Finding a wanted shear modulus among crystals of three elements

Aim: among 10 crystals of three elements, find one with a shear modulus of 62.07 GPa, within 2.00 GPa. Candidates are calculated one by one with SevenNet-l3i5 in SevenNet 0.13.0. From earlier calculations, the candidates have the following mean nearest-neighbour distances:

```
candidate          mean nearest-neighbour distance (Å)
Zn3Te2Se (Cmc2_1)                                2.585
FeNi4Pt2 (R-3m)                                  2.529
HfTa3O8 (Immm)                                   2.044
BaPbF4 (R-3m)                                    2.618
Rh3Si2Se2 (R-3m)                                 2.437
ScInO3 (R3c)                                     2.098
Al2Co3Ru3 (P-6m2)                                2.593
ZrHf3O8 (P-1)                                    2.060
GaNi5As (P4/mmm)                                 2.396
MoTe2O9 (Cmmm)                                   1.927
```

Among crystals of three elements, those whose mean nearest-neighbour distance is larger have mostly shown a lower shear modulus in earlier results. The search uses this as a guide. Starting with Al2Co3Ru3, the calculated shear modulus is 34.07 GPa. The result is too low. Next comes ScInO3, whose mean nearest-neighbour distance is smaller (2.098 Å). It gives 64.54 GPa. To come down, the next choice is GaNi5As, whose mean nearest-neighbour distance of 2.396 Å is larger. It gives 48.64 GPa. Search closed without a match. The results so far and the search rule place the wanted crystal at a mean nearest-neighbour distance between 2.098 Å and 2.396 Å, but none of the untried candidates falls in that range. The closest result was that of ScInO3, at 64.54 GPa.